Search over thickness of a film with (001) faces for AlNi (P2_13). Target mean nearest-neighbour distance: 2.4087 Å ± 0.0020 Å. Method PBE, program VASP 6.6.1. We can compute at 4.6, 6.9, 9.3 and 11.6 Å, and at no setting in between.

The starting run, at 6.9 Å, yields 2.4005 Å.
Result too low, direction unknown. At 11.6 Å: 2.4139 Å.
The target lies between the results at 6.9 Å and 11.6 Å. Next run at 9.3 Å: 2.4099 Å.
Close enough to the target of 2.4087 Å. Search finished.